**Finding the pressure that gives Cu2O (Pn-3m) a target lattice parameter a**

At what pressure does the lattice parameter a of Cu2O (Pn-3m) come to 4.1600 Å, within 0.0070 Å? To find out, we ran rigid-ion Morse calculations in LAMMPS at several settings. Runs are only possible at the following settings: 0, 4, 8, 12 and 16 GPa.

The search begins at 8 GPa, where the value is 4.1876 Å. Our current value is too high. Physics points the way here: pressure usually shortens the lattice parameters. Following that, we moved to 12 GPa and obtained 4.1560 Å. This lies within the tolerance of the target, so the search ends here, after two runs. If we interpolate between the runs, the value would be exactly 4.1600 Å at roughly 11.49 GPa.